The aim was to find the biaxial strain in the (001) plane at which Cd2As3I (C2/c) attained a density of 5.850 g/cm³ within 0.020 g/cm³. Calculations were performed with PBEsol in the unnamed plane-wave code. Only the settings 0, +1.5, +3 and +4.5 % were available for the calculations.

The first run, at 0 %, gave 6.091 g/cm³. The value obtained so far was too high. Since stretching a crystal usually lowers its density, the search moved to +3 %, which gave 5.863 g/cm³. This value fell within the tolerance, so the search was concluded after two runs.